Of 12 crystals of space group P6_3/mmc that contain carbon, which reaches a density of 14.221 g/cm³ (tolerance 0.400 g/cm³)? Each candidate is calculated in turn with MACE-MPA-0 in MACE.

Each candidate's mean atomic mass is already available:

| candidate | mean atomic mass (u) |
|---|---|
| ScCrC2 | 30 |
| Ti4Al3C6 | 26 |
| Ta3CN2 | 97 |
| Ti2SnC | 57 |
| Ta4Al3C6 | 67 |
| Hf2CS | 100 |
| AlW3C2 | 100 |
| TiAl3C3 | 24 |
| Ta2AlC | 100 |
| V2GaC | 46 |
| Ta3RuC2 | 111 |
| Nb2SbC | 80 |

Guide for the search: in crystals of space group P6_3/mmc that contain carbon, earlier results pair a higher mean atomic mass mostly with a higher density.

First run on V2GaC: 6.372 g/cm³.

A higher mean atomic mass should raise the result. Candidate Ta3RuC2 (111 u) gives 14.247 g/cm³.

This crystal is the one sought. Search complete.